**Screening crystals of space group R3c for a chosen longitudinal speed of sound**

I looked among 11 crystals of space group R3c for a longitudinal speed of sound of 6.9 km/s, within 0.1 km/s. The longitudinal speed of sound was calculated for one candidate after another, with SevenNet-0 in SevenNet.

The mean atomic mass of each candidate is already known and is listed below.

```
candidate	mean atomic mass (u)
HfZnO3	58.4
ScInO3	41.6
CrFeO3	31.2
VIrO3	58.2
ZrCoO3	39.6
Ag3AsO3	63.8
YCrO3	37.8
AlInS3	47.6
GaInO3	46.5
ZrFeO3	39.0
NaBiO3	56.0
```

I relied on a trend seen in earlier results for crystals of space group R3c: where the mean atomic mass is higher, the longitudinal speed of sound mostly falls.

I started with Ag3AsO3, which gives 3.5 km/s. Too low, so I looked for a lower mean atomic mass and took CrFeO3 (31.2 u). The result is 6.9 km/s. This crystal meets the target of 6.9 km/s, and I ended the search here.